### Solving for pressure: the density of states near the Fermi level of Re2WSnTe8 (Pm)

Which pressure yields a density of states near the Fermi level of 0.538 states/eV per atom (within 0.005 states/eV per atom) for Re2WSnTe8 (Pm)? We answer with PBE+D3(BJ) calculations in VASP 6.6.1. Runs are possible at 0, 2, 4, 6 and 8 GPa, and at no other setting.

We begin with 8 GPa. The result is 0.525 states/eV per atom.

Since the first run sits at the end of the range and falls short, the next step goes the only way left. We try 6 GPa and obtain 0.540 states/eV per atom. That is close enough to the target 0.538 states/eV per atom, and the search ends. It takes two runs in total.